# Crystals that contain gallium: looking for a given basal-plane lattice thermal conductivity at 300 K

Using PET-OMAD-S in UPET, we calculate the basal-plane lattice thermal conductivity at 300 K of candidates from a set of 8 crystals that contain gallium, one at a time, until one lies within 3.00 W/(m K) of 151.52 W/(m K).

Earlier calculations give the transverse speed of sound for each of the candidates, as listed below.

| candidate | transverse speed of sound (km/s) |
|---|---|
| GaInN2 (R3m) | 3.214 |
| AlGa3InN5 (R3m) | 3.859 |
| Al2Ga4As3P3 (P3m1) | 3.063 |
| GaAlAs2 (P3m1) | 2.818 |
| Ga5Sb4As (R3m) | 2.219 |
| GaAlP2 (R3m) | 3.493 |
| AlGa2N3 (I-4m2) | 4.463 |
| Al2GaN3 (P3m1) | 5.071 |

The choice is guided by what earlier results show for crystals that contain gallium: where the transverse speed of sound is higher, the basal-plane lattice thermal conductivity at 300 K is mostly higher as well.

Our first candidate, AlGa3InN5, gives a basal-plane lattice thermal conductivity at 300 K of 76.03 W/(m K).

Since the result is too low, the next candidate should have a higher transverse speed of sound. We take Al2GaN3 (5.071 km/s) and get 152.82 W/(m K).

That matches the target within the tolerance, and the search ends with this crystal.